Locating a required effective electron mass among crystals that contain zirconium

The question is which of 9 crystals that contain zirconium has an effective electron mass of 0.598 mₑ, within 0.010 mₑ. The effective electron mass is calculated for one candidate at a time with PBE in VASP. For each candidate, the band gap has already been calculated. The values are as follows.

| candidate | structure | band gap (eV) |
|---|---|---|
| SrZrO3 | Imma | 3.6 |
| ZrSi4GeN8 | R3m | 1.4 |
| ZrGeSn2O8 | I-4 | 1.9 |
| Ba3Zr2HfO9 | Cmmm | 3.2 |
| Ba2CaZrHf2O9 | Amm2 | 3.4 |
| ZrHfSi2O8 | P2 | 3.7 |
| ZrHf2Pb3O9 | Pm | 2.6 |
| Sr2ZrHfO6 | Pmna | 3.7 |
| LiZrHfBiO6 | I-4 | 2.3 |

In earlier results for crystals that contain zirconium, the effective electron masses and band gaps mostly rise together: a larger band gap goes with a larger effective electron mass. The search draws on this.

Beginning with Sr2ZrHfO6, the calculation yields an effective electron mass of 0.642 mₑ.

To bring the result down, a candidate with a smaller band gap is needed. The next calculation is for SrZrO3, with a band gap of 3.6 eV, and gives 0.641 mₑ.

As the value is too high, a candidate with a smaller band gap is selected, namely Ba2CaZrHf2O9, with 3.4 eV. Its result is 0.584 mₑ.

After three runs, the search ends without a crystal at the target of 0.598 mₑ. The results obtained and the search rule place the expected band gap between 3.4 eV and 3.6 eV, but no candidate that remains untested lies in that range. The nearest value was recorded for Ba2CaZrHf2O9, at 0.584 mₑ.